Target: lattice parameter c of 10.0050 Å for Ta2NbRu3 (P4/mmm), within 0.0100 Å. Setting to vary: pressure. Calculations with PBEsol in VASP. We can compute at 0, 5, 10 and 20 GPa and at no other settings.

First run at 0 GPa: 10.1183 Å.

Value too high at this point. Pressure usually shortens the lattice parameters, so we try 10 GPa next. The run gives 10.0005 Å.

This is within the tolerance of the target. The search ends.

Interpolated: 10.0050 Å exactly at about 9.62 GPa.